# Finding the strain along [0001] under uniaxial stress that gives Al3GaS6 (R3) a chosen band gap

We want to find the strain along [0001] under uniaxial stress at which Al3GaS6 (R3) has a band gap of 1.761 eV, give or take 0.008 eV. To get there we run PBE calculations in the unnamed plane-wave code. The list of possible settings is short: 0, +0.75, +1.5 and +2.25 %. Nothing outside that list can be run.

A first run at +1.5 % gives 1.787 eV.

That is too high, and from one run we can't tell which way to go. So we try +0.75 % as well, which gives 1.825 eV.

A straight line through the two most recent points crosses the target at about +2.01 %. Running at the nearest setting, +2.25 %, gives 1.746 eV.

No setting hits the target here. The neighbours +1.5 % and +2.25 % bracket 1.761 eV, yet both miss by more than the tolerance. The nearest result comes from +2.25 %, at 1.746 eV, and a straight line between the two puts the crossing near +1.98 %.